At which share of S replaced by Se does the band gap of CuInS2 (P-4m2) reach 1.19 eV, within 0.02 eV? We answer this with calculations using HSE06 in VASP 6.6.1. The structures used here were relaxed beforehand with r2SCAN, another method. Runs are available at 0, 12.5, 62.5, 87.5 and 100 % and at no other settings.

The first run, at 87.5 %, gives 0.78 eV.

We are below the target, so we need a second point to see the trend. At 62.5 % we get 0.89 eV.

That was a step the right way but too small. Going on to 12.5 % gives 1.12 eV.

We are closer but not there yet. A run further on, at 0 %, gives 1.19 eV.

That is within the tolerance, and no further runs are needed.